The target is a longitudinal speed of sound of 5.06 km/s, with a tolerance of 0.02 km/s. There are 10 crystals that contain antimony to choose from. We calculate them one at a time, with SG4 in VASP. The table below lists the mean atomic mass of every candidate. These values are already known.

<table>
<tr><th>candidate</th><th>mean atomic mass (u)</th></tr>
<tr><td>In2SbAs (P-4m2)</td><td>106.58</td></tr>
<tr><td>InSb (zinc blende)</td><td>118.29</td></tr>
<tr><td>GaHgSbSe (R3m)</td><td>117.76</td></tr>
<tr><td>GaHgSbTe (R3m)</td><td>129.92</td></tr>
<tr><td>In4GeSb2Te (I-42m)</td><td>112.88</td></tr>
<tr><td>Ga3InSb4 (P-43m)</td><td>101.38</td></tr>
<tr><td>In2SbAs (Pmn2_1)</td><td>106.58</td></tr>
<tr><td>Al4GaSb2As3 (I-4m2)</td><td>64.59</td></tr>
<tr><td>In2SbAs (Pmm2)</td><td>106.58</td></tr>
<tr><td>Ga2In5Sb7 (R3m)</td><td>111.85</td></tr>
</table>

Earlier results for crystals that contain antimony show a trend. Those with a higher mean atomic mass mostly have a lower longitudinal speed of sound. We use this to guide our choice. First we calculate In2SbAs (Pmn2_1). The result is 3.71 km/s. The result is below what we want. We turn to Al4GaSb2As3, which has a lower mean atomic mass of 64.59 u. Its calculation gives 5.06 km/s. This is the crystal we were looking for. The search stops here.